Which of 8 crystals of two elements has an elastic constant C44 of 59 GPa, within 2 GPa? We calculate the elastic constant C44 with PET-OMat-S in UPET 0.3.1, one candidate after another.

For each candidate, the mean nearest-neighbour distance is already known from earlier calculations:

| candidate | mean nearest-neighbour distance (Å) |
|---|---|
| GaAs (wurtzite) | 2.489 |
| MgO (wurtzite) | 1.993 |
| Mo3Ge (Pm-3n) | 2.551 |
| Mg3Bi (Cu3Au type) | 3.272 |
| TlSe (I4/mcm) | 2.930 |
| LaAl2 (cubic Laves) | 3.048 |
| BiSe (rock salt) | 3.072 |
| TbO (rock salt) | 2.424 |

Earlier results establish a rule that holds for crystals of two elements: as the mean nearest-neighbour distance rises, the elastic constant C44 mostly falls. This rule steers the search.

For the first candidate, LaAl2, the calculation yields 42 GPa. This is too low, so we turn to a crystal with a smaller mean nearest-neighbour distance: TlSe, with 2.930 Å, which gives 5 GPa. The result for TlSe goes against the rule of thumb and away from the target, showing that the mean nearest-neighbour distance does not settle the question alone. We continue with GaAs, whose mean nearest-neighbour distance is smaller at 2.489 Å, because the last result is too low. This yields 32 GPa. Drawing a straight line through the two latest results, we expect the target at a mean nearest-neighbour distance of about 2.048 Å. We take MgO, at 1.993 Å the closest left, and obtain 58 GPa. This gives 58 GPa for MgO, close enough to 59 GPa, and four runs complete the search.